**Finding the share of Sr replaced by Ca that gives Sr2BrN (R-3m) the wanted entropy at 298 K**

At which share of Sr replaced by Ca does the entropy at 298 K of Sr2BrN (R-3m) reach 34.5 J/(K·mol of atoms), within 0.4 J/(K·mol of atoms)? I ran PET-OMAD-S calculations in UPET 0.3.1 to find out. The settings we could run are 0, 25, 50, 75 and 100 %. Nothing in between was computed.

At 0 % the result is 36.0 J/(K·mol of atoms). The value from the first run is too high, and that run used the end setting of the range. So the only settings worth trying are on the opposite side. With 50 % the result is 33.2 J/(K·mol of atoms). A linear estimate gives about 27 %. The closest available setting is 25 %, with 34.2 J/(K·mol of atoms). Close enough to the target of 34.5 J/(K·mol of atoms). Done after three runs.